Setting the density of Cu3Ru5 (Im-3m) by variation of pressure

The question addressed was at what pressure the density of Cu3Ru5 (Im-3m) would be 11.215 g/cm³, with a tolerance of 0.020 g/cm³. It was answered by a series of SevenNet-0 calculations in SevenNet. Runs were possible only at the following settings: 0, 2, 4, 6 and 8 GPa.

The search began at 0 GPa, where the result was 10.843 g/cm³.

The current value was too low, and because pressure raises the density, the search turned to the side this implied. At 2 GPa the result was 10.974 g/cm³.

A linear estimate from the last two runs placed the target near 5.7 GPa. The run was made at the closest available setting, 6 GPa, and gave 11.217 g/cm³.

The value was within the tolerance, so the search concluded after three runs.